# Finding the biaxial strain in the (010) plane that gives HfTi2N3 (C2/m) the wanted volume per atom

The goal is a volume per atom of 10.390 Å³ for HfTi2N3 (C2/m), within 0.020 Å³. We vary the biaxial strain in the (010) plane and calculate each setting with r2SCAN in VASP. We can run the calculations only at -1, -0.5, 0, +0.5 and +1 %.

We start at 0 % and get 10.299 Å³.
So far the result is too low. We know that stretching a crystal usually gives it more volume, so the next run uses +1 % and gives 10.461 Å³.
The linear estimate from the last two runs points to about +0.56 %, so we run the nearest setting, +0.5 %, and get 10.380 Å³.
That is close enough to the target of 10.390 Å³, and the search ends.